Tuning the mean nearest-neighbour distance of TiNbCrN3 (P3m1) by biaxial strain in the (11-20) plane

At which biaxial strain in the (11-20) plane does TiNbCrN3 (P3m1) reach a mean nearest-neighbour distance of 2.091 Å, within 0.004 Å? We determine this by PET-OMat-S calculations with UPET 0.3.1. The runs can only be carried out at the following settings: -2, -1, 0, +1 and +2 %.

At 0 %, the first calculation gives 2.103 Å. Known from physics: stretching a crystal usually moves its atoms apart. With the current value too high, the search moves to -2 % and obtains 2.064 Å.

A straight line through the two latest points gives about -0.6 %. We run the nearest available setting, -1 %, and get 2.084 Å. Since -1 % and 0 % are adjacent settings and their results lie on opposite sides of the target of 2.091 Å, the search cannot go further. Neither is close enough. Of the two, -1 % comes nearer, giving 2.084 Å. Drawing a straight line between the two results, the target would lie at about -0.6 %.